For ZnAs (Pbca), the strain along [010] under uniaxial stress is adjusted until the mean nearest-neighbour distance comes to 2.4427 Å, within 0.0007 Å. The mean nearest-neighbour distance is calculated with r2SCAN in the unnamed plane-wave code. Runs are available only at -2.4, -1.6, -0.8 and 0 %.

Starting at 0 %, the calculation gives 2.4474 Å. So far the result is too high. Because stretching a crystal usually moves its atoms apart, the search moved to -1.6 %. That run gave 2.4379 Å. A linear estimate from the last two runs puts the target near -0.79 %. The closest setting is -0.8 %, which gives 2.4424 Å. With 2.4424 Å at -0.8 %, the search ends. It needed three runs.